Adjusting biaxial strain in the (10-10) plane to reach a target in-plane stress in MgZnO2 (P3m1)

We want the biaxial strain in the (10-10) plane at which MgZnO2 (P3m1) has an in-plane stress of −3.496 GPa, to within 0.300 GPa. The runs below use PBE in VASP. For this question, the choice is limited to -2, -1, +1 and +2 %, since those are the only settings at which runs are possible.

We start at −1 %. This gives −1.737 GPa.

The current value is too high, and more stretching needs more tensile stress. This points to −2 % as the next setting. The run gives −3.464 GPa.

This falls inside the tolerance, so no further runs are needed. In total the search took two runs.